Finding the biaxial strain in the (010) plane that gives Nb2O5 (Pmmn) a wanted band gap

We want the band gap of Nb2O5 (Pmmn) to come to 2.20 eV, within 0.01 eV, by changing the biaxial strain in the (010) plane. Calculations with PBE in SIESTA show when it does. The structures used here come from an earlier relaxation with r2SCAN, a different method. The choice is limited to 0, +0.75, +1.5 and +2.25 %, the only settings at which runs can be made.

The search begins at 0 %, which gives 2.16 eV. The first result, taken at an end of the range, was too low. That leaves settings on one side only, so we go on with +1.5 %, which yields 2.24 eV. A straight line through the last two runs reaches the target at about +0.75 %. The nearest available setting is +0.75 %, which gives 2.20 eV. That is close enough to the target of 2.20 eV, and we are done after three runs.